This entry searches for the biaxial strain in the (010) plane at which Fe4Co3Ni (Pmm2) has a density of states near the Fermi level of 1.20 states/eV per atom, within 0.01 states/eV per atom. All runs use PBEsol in GPAW. Runs are available only at -1, 0, +1 and +2 %.

Starting at 0 % gives 1.13 states/eV per atom.

The result is too low. One point does not give a direction. So the next run is at +1 %, giving 1.10 states/eV per atom.

Wrong direction. So the next run is at -1 %, on the other side. Result: 1.20 states/eV per atom.

That is close enough to 1.20 states/eV per atom. Search done after three runs.